The task was to identify, among 11 crystals of space group Pmm2 that contain germanium, a crystal with a bulk modulus of 114 GPa ± 3 GPa. I calculated candidates one by one using PET-MAD-S 1.6 in UPET. From earlier calculations I already have the volume per atom for every candidate, as shown in the following table.

```
candidate,volume per atom (Å³)
LaGaPt2Ge,19.465
ZnGeSbP,24.001
RbLaAl2Ge2,26.023
GeSnPb2,35.148
TiWGe2,15.661
ZrHfTi2Ge4,17.301
Si5Ge8Pb3,24.994
NaLaAl2Ge2,23.710
BaLaAl2Ge2,25.833
KLaAl2Ge2,25.091
LaPt2SiGe,18.872
```

To choose among the candidates, I rely on earlier results for crystals of space group Pmm2 that contain germanium, which show that those with a larger volume per atom mostly have a lower bulk modulus.

1. My first calculation was for NaLaAl2Ge2. It gave 54 GPa.
2. Since the value falls short of the target, I took TiWGe2, whose volume per atom is smaller at 15.661 Å³. The result was 149 GPa.
3. Linear estimate: volume per atom of about 18.626 Å³. Nearest remaining candidate: LaPt2SiGe, 18.872 Å³. Result: 121 GPa.
4. By a linear estimate from the last two results, the target corresponds to a volume per atom near 19.675 Å³. The closest candidate left is LaGaPt2Ge, at 19.465 Å³. It gave 111 GPa.

That matches the target of 114 GPa within the tolerance, so this is the crystal I was after.